This search finds the biaxial strain in the (001) plane that brings the net spin moment per atom of Sr2RuO4 (I4/mmm) to 0.035 μB, with a tolerance of 0.003 μB. All runs were done with PBE in Quantum ESPRESSO. Keep in mind that the calculations are available at -1.6, -0.8, 0, +0.8 and +1.6 % and at no other settings.

Starting at 0 %, we obtain 0.057 μB. Too high. One run is not enough to know which way to go, so the next run is at +0.8 %. It gives 0.091 μB. Drawing a straight line through the last two results, the target falls at about −0.52 %. The nearest setting we can use is −0.8 %. It gives 0.042 μB. Right direction, not far enough. At −1.6 %, further along, we get 0.034 μB. This is acceptably close to the target of 0.035 μB, so the search is complete. Exactly 0.035 μB corresponds, by interpolation between the runs, to about −1.500 %.